# Locating a wanted formation energy among crystals that contain cadmium

The task is to find which of 14 crystals that contain cadmium has a formation energy of -0.4573 eV/atom, to within 0.0800 eV/atom. Calculations with PBEsol in VASP give the formation energy of one candidate at a time.

The following table gives the known mean atomic mass of all candidates.

\begin{tabular}{lr}
\hline
candidate & mean atomic mass (u) \\
\hline
Mg2ZnCdO4 (P3m1) & 36.30 \\
Cd2AuSn (F-43m) & 135.12 \\
CdSeO3 (R-3c) & 47.88 \\
Mg2CdWTe6 (Imm2) & 111.05 \\
MgTi4CdO8 (F-43m) & 32.58 \\
Cd2Cu2Ag2GeSnSe8 (C2) & 86.92 \\
ZnCdSe2 (P6\_3mc) & 83.93 \\
MgZnCd2S4 (Cm) & 55.34 \\
Cd7SnSe4S4 (Cmmm) & 84.36 \\
Cd5HgSe4S2 (P3m1) & 95.22 \\
SrCdAsI (Pmm2) & 100.46 \\
Mg3CdHg4O8 (Pm) & 69.73 \\
Cd2MoSiO7 (Cm) & 41.90 \\
CdSnO2 (P2\_1/m) & 65.78 \\
\hline
\end{tabular}

Earlier results for crystals that contain cadmium show that those with a higher mean atomic mass mostly have a higher formation energy, and this guides the choice of the next candidate.

A calculation for CdSnO2, the first candidate, yields -1.1578 eV/atom. That is too low, so the next candidate has a higher mean atomic mass: Cd5HgSe4S2, at 95.22 u. It gives -0.5094 eV/atom. The result for Cd5HgSe4S2, -0.5094 eV/atom, meets the target, so the search stops after two runs.